Among 12 films that contain cadmium, the aim is to find one with a work function of 4.9 eV, within 0.1 eV, by calculating the work function with PBE in Quantum ESPRESSO 7.5 for one candidate after another.

The table below summarises the mean nearest-neighbour distance of the candidates, known from earlier calculations.

| candidate | crystal structure | film | mean nearest-neighbour distance (Å) |
|---|---|---|---|
| LiCdNi2P2(100) | – | 8 Å, Cd at the surface | 2.35 |
| Zr2Cd3Ir3(111) | – | 9 Å, Cd at the surface | 2.69 |
| LiInCdNi(110) | F-43m | 4.5 Å | 2.65 |
| Ca4CdAgSi2(010) | – | 8 Å, Cd at the surface | 2.85 |
| NaTl3Cd2(110) | – | 8 Å, Cd at the surface | 3.29 |
| Al3CdPd2(111) | – | 14 Å, Cd at the surface | 2.58 |
| YCd2(11-20) | P6/mmm | 5.0 Å | 3.14 |
| CaZnCd(010) | Ima2 | 8.0 Å | 2.86 |
| ZnCd(11-20) | WC type | 10.2 Å | 2.79 |
| Li3Al5Cd2(110) | – | 11 Å, Cd at the surface | 2.75 |
| CdO(110) | – | 8 Å, Cd at the surface | 2.31 |
| LiCd(111) | Fd-3m | 11.6 Å | 2.84 |

Since earlier results for films that contain cadmium show a larger mean nearest-neighbour distance mostly going with a smaller work function, the candidates are chosen accordingly.

For Li3Al5Cd2(110), the first candidate, the result is 3.8 eV. Since the result is too low, the next candidate has a smaller mean nearest-neighbour distance. This is CdO(110), at 2.31 Å, and it gives 4.9 eV. The crystal thus meets the target within the tolerance, and the search ended.